Calculations with HSE06 in VASP 6.6.1, made for one candidate at a time, are used to identify which of 12 crystals that contain aluminium has a band gap of 3.455 eV, within 0.200 eV. Structural relaxation preceded the calculations and was carried out with r2SCAN. Listed below is the mean atomic mass of each candidate, known before the search.

| candidate | mean atomic mass (u) |
|---|---|
| LaTiAlPbO6 (P4_2/mmc) | 52 |
| ScAlN2 (P3m1) | 25 |
| Al2Ga5In3Sb10 (Pm) | 98 |
| Sc2Al2InN5 (Imm2) | 33 |
| MgAl2AgAu2 (P-3m1) | 97 |
| AlCuO2 (R-3m) | 31 |
| Al7Co3Ni2Pt2 (P2/m) | 62 |
| GaAl3N4 (Cm) | 26 |
| AlGa2SbN2 (P3m1) | 53 |
| AlAu2BiO4 (P-3m1) | 87 |
| SrAl2B2Se7 (R32) | 60 |
| Al4CoCu (C2/m) | 38 |

Previous results show a trend within crystals that contain aluminium: a higher mean atomic mass mostly goes with a smaller band gap. The search uses this to choose.

The search starts with SrAl2B2Se7, whose band gap is found to be 2.827 eV.

Since the result falls short of the target, the next candidate is AlGa2SbN2, with a lower mean atomic mass of 53 u. Its result is 0.000 eV.

The rule of thumb fails for AlGa2SbN2, whose result moved away from the target, indicating that the mean atomic mass does not account for everything. More candidates follow. Because the last result is too low, ScAlN2 is chosen next for its lower mean atomic mass, 25 u. It yields 4.494 eV.

Joining the last two results by a straight line gives a mean atomic mass of roughly 31 u for the target. With a mean atomic mass of 31 u, AlCuO2 is the closest of those left, and its result is 3.497 eV.

The search concludes with AlCuO2, whose value of 3.497 eV meets the target.